Target: a maximum zone-centre phonon frequency without LO shift of 797 cm⁻¹ for TaCrO4 (Cmmm), give or take 6 cm⁻¹. The setting to find is the biaxial strain in the (001) plane. Calculations are done with PBE in VASP 6.6.1. The available settings are -3, -2, -1 and 0 %. There are no runs at any other setting.

First run, at 0 %: 758 cm⁻¹.

Too low at an extreme setting means the search can only move one way. The next run uses -2 % and returns 815 cm⁻¹.

A straight line through the last two runs reaches the target at about -1.4 %. The nearest available setting is -1 %, which gives 784 cm⁻¹.

The results for -2 % and -1 %, two neighbouring settings, lie on either side of 797 cm⁻¹. Neither is within the tolerance. Closest is -1 %, at 784 cm⁻¹. Joining the two results with a straight line, the target is reached at about -1.4 %.